The target here is a lattice parameter c of 14.432 Å for LiAlO2 (R-3m), accepted within 0.010 Å. Runs at different values of the share of Al replaced by Ga are calculated with PBEsol in the unnamed code until one meets it. Calculations are possible at 0, 33.3, 66.7 and 100 %. Settings in between these values are not covered.

The search starts at 66.7 %, where the result is 14.360 Å. The value is too low. Since one run alone does not tell which direction raises it, a second run follows at 100 %, giving 14.434 Å.

This result is within the tolerance, so the search ends here. If the results are interpolated, the setting for exactly 14.432 Å comes out at about 99.1 %.